Among 11 crystals that contain oxygen, a crystal is sought whose minimum direct gap equals 1.533 eV to within 0.100 eV. Candidates are calculated one after the other with PBE+D3(BJ) in CP2K. The table below gives, for each candidate, the formation energy from earlier calculations.

\begin{tabular}{lrr}
\hline
candidate & structure & formation energy (eV/atom) \\
\hline
CsAsH2O4 & P2\_1 & -1.3234 \\
HgBiO2 & C2/m & -0.7366 \\
KLi7O4 & P-43m & -1.6459 \\
As2O3 & Fdd2 & -0.9825 \\
TlSbO2 & P4mm & -0.9434 \\
ZnSO4 & F-43m & -1.2177 \\
AlInO3 & P6\_3/mmc & -2.3055 \\
Na2Bi2SeO3 & Imm2 & -1.0212 \\
ZnSn3O4 & P4mm & -1.1734 \\
AlAsO4 & P3\_221 & -1.8491 \\
CsLuS2O8 & C2/m & -2.0849 \\
\hline
\end{tabular}

The choice is guided by earlier results for crystals that contain oxygen, in which those with a higher formation energy mostly have a smaller minimum direct gap.

The search begins with AlAsO4, which gives 3.905 eV. With the value too high, Na2Bi2SeO3 is chosen next for its higher formation energy of -1.0212 eV/atom. Its result is 1.601 eV. Having reached the target after two runs, the search ends with this crystal.